# Dependence of the minimum direct gap of Zn2SeS (P3m1) on the pressure

This section determines the pressure that brings the minimum direct gap of Zn2SeS (P3m1) to 1.51 eV, to within 0.01 eV, using PBEsol as implemented in VASP. Calculations are available only at the settings 0, 0.5, 1, 1.5 and 2 GPa.

At 0 GPa, the first calculation yields 1.46 eV. The result of the first run, made at an end of the range, is too low. Only settings on one side are left, and 1 GPa comes next, giving 1.51 eV. The result falls within the tolerance, which ends the search after two runs.